The minimum direct gap of MgC2 (I4/mmm) should come to 2.727 eV, within 0.020 eV. The question is which thickness of a film with (001) faces achieves this. Runs with r2SCAN in VASP 6.6.1 are used to find out. Settings are fixed in advance. They are 8.4, 11.2, 14.1 and 16.9 Å, and runs are possible at these only.

A first calculation at 16.9 Å gives 2.639 eV.

Run one sat at the edge of the available settings. It came out too low. The remaining candidates all lie on one side. Next is 14.1 Å. Its value is 2.731 eV. The result meets the target of 2.727 eV within the tolerance. The search stops after two runs.